Among 13 crystals that contain tantalum, find one with a formation energy of -0.46 eV/atom to within 0.05 eV/atom. Each candidate needs its own PBEsol calculation in SIESTA 5.4.2.

Below is the mean nearest-neighbour distance for each candidate. These values come from earlier calculations.

```
candidate,structure,mean nearest-neighbour distance (Å)
TaMoN2,P-3m1,2.19
TiTa2Nb2N5,C2/m,2.15
Ta2W3CN4,Cm,2.18
Ta4W3,R3m,2.75
TiTaAl9Ni,Fmm2,2.68
TiTaNbN3,Imm2,2.14
TaNb2P3,Immm,2.49
TaNbSe5,Pm,2.50
TaNbP2,P-6,2.43
TiTaNbAl9,Fmm2,2.70
TaNb3N4,Pmm2,2.21
TaAl,P4/mmm,2.80
ZrTaSiC,R3m,2.34
```

For crystals that contain tantalum, earlier results link mean nearest-neighbour distance and formation energy. Where the mean nearest-neighbour distance is larger, the formation energy is mostly higher too. That steers the search.

Our first choice is TiTaAl9Ni. The calculation gives -0.25 eV/atom.

A smaller mean nearest-neighbour distance should bring the value down. So we try TaNbSe5, at 2.50 Å. The result is -0.38 eV/atom.

A straight line through the last two results puts the target at a mean nearest-neighbour distance of about 2.39 Å. Of the candidates left, TaNbP2 comes nearest, at 2.43 Å, and it gave -0.47 eV/atom.

That matches -0.46 eV/atom. The search ends after three runs.